Searching crystals of three elements for a target Young's modulus

Among 11 crystals of three elements, we look for one with a Young's modulus of 228.3 GPa, to within 10.0 GPa. Candidates are calculated one after another with MACE-MPA-0 in MACE. From earlier calculations, the candidates have the following volumes per atom:

```
candidate           volume per atom (Å³)
CrGaO3 (R3c)                       10.16
TiTa3O8 (P2/m)                     11.72
Al5As2P3 (R3m)                     21.71
MnGeO3 (R3c)                       10.58
In7Sb3P4 (R3m)                     30.44
Al3Rh2Ru (P-3m1)                   13.50
Al8Cu3Ru (C2)                      15.14
Hf4AlN3 (P6_3/mmc)                 13.64
Sc3AlN4 (Pmmm)                     10.82
MgGeAs2 (I-42d)                    25.64
IrWO4 (I4_1md)                     11.65
```

Earlier results for crystals of three elements show that those with a larger volume per atom mostly have a lower Young's modulus. This guides the choice of the next candidate.

Starting with Al8Cu3Ru, the Young's modulus comes out as 111.6 GPa. The value falls short of the target. A crystal with a smaller volume per atom is next, CrGaO3 with 10.16 Å³, and it gives 226.7 GPa. This is the crystal sought. It was found after two runs.